Suppose we want a crystal with a minimum direct gap of 0.42 eV, give or take 0.08 eV, among 11 crystals that contain tellurium. We calculate the minimum direct gap of the candidates one by one with SCAN, using GPAW. Keep in mind that a different method, r2SCAN, was used to relax the crystal structures before these calculations were done. The table below gives the known mean atomic mass of each candidate.

| candidate | structure | mean atomic mass (u) |
|---|---|---|
| InTe | I4/mcm | 121.2 |
| GaIn3Te4 | I422 | 115.6 |
| Ge3Sn2Te3S2 | Cm | 90.2 |
| ZnTe | P6_422 | 96.5 |
| K6ZnTe4 | P6_3mc | 73.7 |
| CaMg2CdTe4 | Cm | 88.9 |
| K2Te | antifluorite | 68.6 |
| Ge2TeSe | Cm | 88.0 |
| Ge7Te6Se | R3 | 96.6 |
| Ge6Te3Se2S | C2/m | 84.0 |
| Zn2BeTeSe2 | P3m1 | 70.9 |

Among crystals that contain tellurium, earlier results show that the minimum direct gap is mostly smaller when the mean atomic mass is higher. This guided which candidate we tried.

The first candidate is ZnTe, and its minimum direct gap comes out as 0.75 eV.

That is too high. The next candidate should have a higher mean atomic mass, so we choose Ge7Te6Se, with 96.6 u, and obtain 0.78 eV.

The result for Ge7Te6Se moved away from the target, against the rule of thumb. So the mean atomic mass is not all that counts, and we continue the search. We need to bring the value down, so the next crystal should have a higher mean atomic mass. We pick GaIn3Te4 (115.6 u) and get 0.41 eV.

With this result the crystal meets the requirement, and the search stops.